The density of W6C5 (C2/m) depends on the strain along [100] under uniaxial stress. Which strain along [100] under uniaxial stress gives 16.355 g/cm³, within 0.006 g/cm³? LDA calculations in VASP 6.6.1 are used to find out. Runs are available only at 0, +0.5, +1 and +1.5 %.

Starting at 0 % gives 16.428 g/cm³. The value is too high, and stretching a crystal usually lowers its density. So +0.5 % comes next. It gives 16.391 g/cm³. The last two runs, joined by a straight line, point to about +0.99 %. The closest available setting is +1 %, which gives 16.354 g/cm³. That is close enough to 16.355 g/cm³. Search done after three runs.